## Which of the crystals of space group R3m that contain carbon reaches the wanted effective electron mass?

Which of 14 crystals of space group R3m that contain carbon has an effective electron mass of 0.32 mₑ, within 0.03 mₑ? We calculate the effective electron mass one candidate at a time with r2SCAN in VASP 6.6.1. For each candidate, the band gap is already known from earlier calculations:

```
candidate,band gap (eV)
Si4SnC5,1.2
NaCNO,5.0
NbInCS,0.8
Si7GeC8,1.7
ZrSi4C5,1.0
NaAsCO,3.2
LiCNO,5.4
HfSi4C5,1.4
ZrGeC2,1.5
Si6SnC7,1.0
BaCO3,5.1
ScH3C3O6,4.0
AgCNO,2.1
NaPCO,2.8
```

Among crystals of space group R3m that contain carbon, a larger band gap mostly goes with a larger effective electron mass, according to earlier results. The search uses this to pick candidates.

For ZrGeC2, the first candidate, we get 0.43 mₑ.

The result is too high, so we move to a crystal with a smaller band gap: ZrSi4C5, with 1.0 eV. It gives 0.34 mₑ.

This crystal meets the criterion, and the search closes.